In this part we want to find which of 11 crystals of space group P-3m1 has a mean nearest-neighbour distance of 2.10 Å, within 0.02 Å. The mean nearest-neighbour distance is calculated for one candidate at a time with PBEsol in the unnamed code. Here is the mean atomic mass of each candidate, which is known before the search starts.

```
candidate	mean atomic mass (u)
InBP2	47
K3NaSe2O8	30
Ca2ZnO3	32
Li2SnN2	32
Zr2HfC3	66
CaMg2S3	31
TlIr2Sn2	165
HfTi2N3	53
In2Se3	93
TaNbC	95
SrMg2F6	28
```

To pick candidates, we used a trend from earlier results for crystals of space group P-3m1. There, a higher mean atomic mass mostly comes with a larger mean nearest-neighbour distance. The first candidate is In2Se3, and its mean nearest-neighbour distance comes out as 2.70 Å. This is too high, so next we tried a crystal with a lower mean atomic mass: SrMg2F6, whose mean atomic mass is 28 u. It gives 2.11 Å. This crystal fits the target of 2.10 Å, and the search ends after two runs.